To find which of 12 films with (111) faces reaches a work function of 3.913 eV (within 0.060 eV), I ran r2SCAN in VASP on one candidate after another. Earlier calculations give the mean nearest-neighbour distance of each candidate, listed in the table below.

```
candidate	crystal structure	film	mean nearest-neighbour distance (Å)
YGa3(111)	Cu3Au type	9.7 Å	2.9032
Cd3Ni(111)	Cu3Au type	4.7 Å	2.7035
Ni3Ge(111)	Cu3Au type	4.1 Å	2.4399
Th3Y(111)	Cu3Au type	8.6 Å	3.4942
AgAu3(111)	Cu3Au type	9.4 Å	2.8942
CdPt3(111)	Cu3Au type	11.5 Å	2.7990
Rb2SbCl6(111)	Fm-3m	17.5 Å	2.7402
Al2Cu(111)	antifluorite	13.2 Å	2.4546
Th3Na(111)	Cu3Au type	5.7 Å	3.3664
Sr(111)	bcc	8.1 Å	4.0468
Ni3Sn(111)	Cu3Au type	6.4 Å	2.5325
TaRu3(111)	Cu3Au type	6.7 Å	2.6648
```

I chose the next candidate using a trend from earlier results: for films with (111) faces, a larger mean nearest-neighbour distance mostly means a smaller work function. I started with TaRu3(111), which gives 4.765 eV. Since the value is too high, the next choice is Th3Na(111), whose mean nearest-neighbour distance is larger at 3.3664 Å. The result is 3.489 eV. To bring the value up, AgAu3(111) is chosen for its smaller mean nearest-neighbour distance (2.8942 Å). Result: 4.931 eV. With the value too high, the next candidate is YGa3(111), with a larger mean nearest-neighbour distance (2.9032 Å). It yields 3.906 eV. So this is the crystal I was looking for.